# Choice of biaxial strain in the (001) plane for a target minimum direct gap in TiO2 (C2/m)

This entry determines, by GLLB-SC calculations in GPAW 26.7.0, the biaxial strain in the (001) plane at which TiO2 (C2/m) attains a minimum direct gap of 5.468 eV within 0.030 eV. The structures used here had been relaxed beforehand with LDA, not with the method of the calculations themselves. Calculations can be done at -3, -1.5, 0, +1.5 and +3 % and at no other settings.

I start at 0 % and obtain 5.326 eV. That is too low, and one run does not show which way to go, so I make a second run at +1.5 %. It gives 5.214 eV. A linear estimate from the last two runs puts the target near -1.9 %. I run at -1.5 %, the closest available setting, and get 5.476 eV. With this value inside the tolerance, the search is complete after three runs.